**Search among crystals of three elements for a target effective hole mass**

Which of 12 crystals of three elements has an effective hole mass of 0.648 mₑ, within 0.070 mₑ? The effective hole mass is calculated with PBE+D3 in GPAW, one candidate at a time. Values of the band gap, taken from earlier calculations, are listed for all candidates.

```
candidate,structure,band gap (eV)
CdHgBr4,P-4m2,1.8
Ga4Te3S,P3m1,0.5
ZnSiN2,P3m1,0.7
ZnPbTe2,P3m1,0.4
KBrO3,R3m,3.6
BaClF,P4/nmm,5.4
ZnSiN2,R3m,0.7
Al3SbAs2,P3m1,0.7
CsGeI3,R3m,0.8
Al2InAs3,P3m1,0.8
Na3I2Cl,P-3m1,3.4
AlInS3,R32,1.4
```

Within crystals of three elements, earlier results show band gap and effective hole mass mostly rising together, a larger band gap with a larger effective hole mass. This guides the search.

1. For Ga4Te3S, the first candidate, the effective hole mass is 0.354 mₑ.
2. The value lies below the target, so AlInS3 is chosen for its larger band gap, 1.4 eV. It yields 0.677 mₑ.

This is within the tolerance, and the search stops at this crystal after two runs.